**Finding the biaxial strain in the (001) plane that gives TaNb3S8 (P2/m) a chosen volume per atom**

I looked for the biaxial strain in the (001) plane at which the volume per atom of TaNb3S8 (P2/m) reaches 19.91 Å³, within 0.03 Å³, by calculating it with PBE in CP2K. Only -1.5, -0.75, 0, +0.75 and +1.5 % can be used as settings.

I started at 0 %, which gives 19.73 Å³. The value so far is too low. Since stretching a crystal usually gives it more volume, I moved to +1.5 %, which gave 19.99 Å³. Drawing a straight line through the two most recent results puts the target at roughly +1.04 %. The nearest setting I can use is +0.75 %. It gives 19.85 Å³. Since the target of 19.91 Å³ lies between the results of the adjacent settings +0.75 % and +1.5 %, and neither is within the tolerance, the search stops here without a match. I take +0.75 % as the closest setting (19.85 Å³). A linear estimate puts the target at about +1.07 %.